The aim is to find, among 11 crystals that contain silicon, one with a mean nearest-neighbour distance of 2.2631 Å, within 0.0200 Å. We calculate the mean nearest-neighbour distance for one candidate at a time with PBE+D3(BJ) in Quantum ESPRESSO 7.5.

The candidates and their known values of mean atomic mass are listed below.

| candidate | mean atomic mass (u) |
|---|---|
| ZnSiN2 (R-3m) | 30 |
| Si5Ge2C3 (I-4m2) | 32 |
| SiPI (Ima2) | 62 |
| HgSiF6 (P4/mmm) | 43 |
| SiPBr (Ima2) | 46 |
| SiSnC2 (I-42d) | 43 |
| SiC (P6_3/mmc) | 20 |
| CaSi2Ge2 (P-3m1) | 48 |
| SiPCl (Ima2) | 32 |
| Zn4SiSnO8 (F-43m) | 38 |
| SiPbP2 (R3m) | 74 |

For crystals that contain silicon, earlier results point to a rule: a higher mean atomic mass usually means a larger mean nearest-neighbour distance. That guides the choice of candidates. First up is ZnSiN2. Its mean nearest-neighbour distance comes out at 1.9852 Å. The result is below the target, so the next candidate should have a higher mean atomic mass. SiPBr, with 46 u, comes out at 2.2609 Å. This is the crystal the search was after, found after two runs.